This report covers a search for the biaxial strain in the (110) plane that gives AlNi (CsCl type) a volume per atom of 11.982 Å³ within 0.020 Å³, based on PBEsol calculations in VASP. The search is confined to -1.6, -0.8, 0, +0.8 and +1.6 %, since runs are possible at these settings only.

Run 1 at 0 %: 11.731 Å³. Status: the value is too low. It is known that stretching a crystal usually gives it more volume. Setting +0.8 % lies on the side this indicates, and its result is 11.854 Å³. A straight line through the last two runs reaches the target at about +1.63 %. The nearest available setting, +1.6 %, gives 11.978 Å³. This agrees with the target within tolerance, which ends the search.